An ionisation energy of 5.147 eV, within 0.080 eV, is to be found among 10 films with (11-20) faces. Calculations with HSEsol in VASP are carried out for one candidate at a time. All calculations were performed on structures that had been relaxed with r2SCAN beforehand.

From earlier calculations, the band gap is known for each of the candidates. The table below gives these values.

| candidate | crystal structure | film | band gap (eV) |
|---|---|---|---|
| Al3In2P5(11-20) | R3m | 4.0 Å | 2.79 |
| Si5Sn(11-20) | P3m1 | 7.9 Å, H-capped | 1.74 |
| MgCdS2(11-20) | R3m | 4.1 Å | 3.81 |
| Si2Ge(11-20) | P3m1 | 3.9 Å, H-capped | 2.83 |
| CdO(11-20) | wurtzite | 3.6 Å | 2.38 |
| RbSbF6(11-20) | R-3 | 3.9 Å | 7.98 |
| AlGa2In2P5(11-20) | R3m | 7.9 Å | 1.97 |
| AlInAs2(11-20) | P3m1 | 10.4 Å | 1.82 |
| NaBeAs(11-20) | P6_3/mmc | 5.7 Å | 1.93 |
| GeSnTeSe(11-20) | R3m | 8.4 Å | 1.17 |

Earlier results for films with (11-20) faces show that those with a larger band gap mostly have a higher ionisation energy. This is used to guide the choice of candidates.

As the first candidate, AlInAs2(11-20) is taken. Its ionisation energy comes out as 5.606 eV. To lower the result, a crystal with a smaller band gap is required, and GeSnTeSe(11-20), with 1.17 eV, is selected. It gives 5.160 eV. This crystal meets the target of 5.147 eV within the tolerance and is thus the one that was sought. The search required two runs.